**Searching crystals that contain tin for a given formation energy**

Target: a formation energy of -2.97 eV/atom, with a tolerance of 0.10 eV/atom, from a pool of 12 crystals that contain tin. We calculate candidates one by one with SevenNet-l3i5 in SevenNet. Earlier calculations provide the mean nearest-neighbour distance for every candidate, listed in the following table.

| candidate | structure | mean nearest-neighbour distance (Å) |
|---|---|---|
| V6InSn | Pm-3 | 2.5322 |
| Si2Ge3Sn3 | Cm | 2.5395 |
| Ge13Sn | Cm | 2.5034 |
| Co2NiSn2S2 | C2/m | 2.3163 |
| Si7SnC8 | R3m | 1.9068 |
| Ba3SrSn4O12 | Pmm2 | 2.2186 |
| Ca2ZrSnO6 | P4/mmm | 2.2155 |
| Hf2Sn2SeS7 | Cm | 2.5769 |
| ZrGe2SnO6 | Pm | 1.9652 |
| BaHf2SnO6 | Pmm2 | 2.1721 |
| Hf3SnO8 | Immm | 2.0931 |
| Ca2TiSnO6 | P4/mmm | 2.1162 |

In earlier results for crystals that contain tin, the formation energy was mostly higher where the mean nearest-neighbour distance was larger. This tells us which candidate to try next. Starting with Ca2ZrSnO6, we get -2.58 eV/atom. Too high, which points to a smaller mean nearest-neighbour distance. Ca2TiSnO6, at 2.1162 Å, gives -2.57 eV/atom. Ca2TiSnO6 broke the pattern and moved away from the target. Mean nearest-neighbour distance is only a guide, and we continue the search. Since that is too high, we choose Hf3SnO8, with a smaller mean nearest-neighbour distance of 2.0931 Å, and obtain -3.05 eV/atom. That matches the target -2.97 eV/atom within the tolerance, so this is the crystal we wanted.